To find a density of 1.977 g/cm³, within 0.100 g/cm³, among 10 crystals that contain lithium, I ran SevenNet-0 calculations in SevenNet for one candidate after another.

The mean atomic mass of each candidate is already known and is listed below.

```json
[
  {"candidate": "LiAlSi2O6", "structure": "C2/c", "mean atomic mass (u)": 18.61},
  {"candidate": "NaLi7O4", "structure": "Cm", "mean atomic mass (u)": 11.30},
  {"candidate": "LiAl", "structure": "Fd-3m", "mean atomic mass (u)": 16.96},
  {"candidate": "LiHf2GaO6", "structure": "P4/mmm", "mean atomic mass (u)": 52.96},
  {"candidate": "LiNiO2", "structure": "R-3m", "mean atomic mass (u)": 24.41},
  {"candidate": "LiGa2", "structure": "P6/mmm", "mean atomic mass (u)": 48.80},
  {"candidate": "LiGeBO4", "structure": "I-4", "mean atomic mass (u)": 22.05},
  {"candidate": "Li2ScVO4", "structure": "P2/m", "mean atomic mass (u)": 21.72},
  {"candidate": "LiNbZnO4", "structure": "P4_122", "mean atomic mass (u)": 32.75},
  {"candidate": "NaLiAs2F12", "structure": "R-3m", "mean atomic mass (u)": 25.48}
]
```

The choice of the next candidate is guided by earlier results for crystals that contain lithium, in which a higher mean atomic mass mostly coincided with a higher density.

For the first candidate, Li2ScVO4, the density comes out as 3.624 g/cm³. That is too high, so the next candidate should have a lower mean atomic mass: NaLi7O4, at 11.30 u. It gave 2.038 g/cm³. This crystal is therefore the one that was sought.